We search 10 crystals of space group P4/mmm for a Debye temperature of 407.85 K, allowing a deviation of 8.00 K. The calculations, one candidate at a time, use PBEsol in the unnamed plane-wave code. The following table shows the mean nearest-neighbour distance for each candidate, as obtained in earlier calculations.

```
candidate,mean nearest-neighbour distance (Å)
Lu5Y2GaN8,2.3002
LaSc2S4Br,2.5572
Ta2Al5Ru,2.7073
NbVMo2,2.7025
Ba2NbInO6,2.1744
Sr6SiGeO2,2.7016
TaWGe4,2.7106
K2TaBiO6,2.1766
TiNbAsC,2.3766
TaCrC2,2.1455
```

Among crystals of space group P4/mmm, earlier results show that the Debye temperature is mostly lower when the mean nearest-neighbour distance is larger, which gives us a sensible order in which to test the candidates.

We start with TaCrC2, whose Debye temperature comes out as 646.61 K.

Since we are above the target, the next candidate should have a larger mean nearest-neighbour distance. We choose NbVMo2, whose mean nearest-neighbour distance is 2.7025 Å, and get 408.86 K.

The search among the crystals is complete, since this one meets the target of 407.85 K.